Search over 12 crystals of four elements for a bulk modulus of 41.05 GPa, within 7.00 GPa. Method: MACE-MPA-0+D3(BJ). Program: MACE. One candidate per run. The mean nearest-neighbour distance of each candidate is known from earlier calculations. The table lists them.

```
candidate            mean nearest-neighbour distance (Å)
In2CdSe3S (P1)                                     2.557
Ga3SbAsP (Cm)                                      2.426
BeCd2HgS4 (Pmm2)                                   2.312
ScAlInN3 (P3m1)                                    2.171
ZrHfBr2Cl6 (P1)                                    2.422
Zn4Si3GeAs8 (P-4)                                  2.396
InSb3Te3Se3 (Cm)                                   2.861
Cs2BaPbCl6 (P4/mmm)                                3.119
ZrHfN2O (Cm)                                       2.117
Ca3Ag3As2P (P-62m)                                 2.789
ZnHgTeSe (R3m)                                     2.614
YSc3B4O12 (R32)                                    1.534
```

For crystals of four elements, earlier results indicate that the bulk modulus is mostly lower where the mean nearest-neighbour distance is larger. The search uses this to decide which candidate to try. Starting with YSc3B4O12 gives a bulk modulus of 147.27 GPa. The result is above the target. ScAlInN3 has a larger mean nearest-neighbour distance (2.171 Å) and is tried next. It gives 221.32 GPa. The rule of thumb fails for ScAlInN3. Its result lies further from the target. Other things than the mean nearest-neighbour distance matter too. Search continues. To bring the value down, the next candidate is Cs2BaPbCl6, with a larger mean nearest-neighbour distance, namely 3.119 Å. Its result is 21.08 GPa. The last two results, joined by a straight line, point to a mean nearest-neighbour distance of about 3.024 Å. InSb3Te3Se3, at 2.861 Å, is the closest left. It gives 35.70 GPa. Result: InSb3Te3Se3, with 35.70 GPa. This meets the target.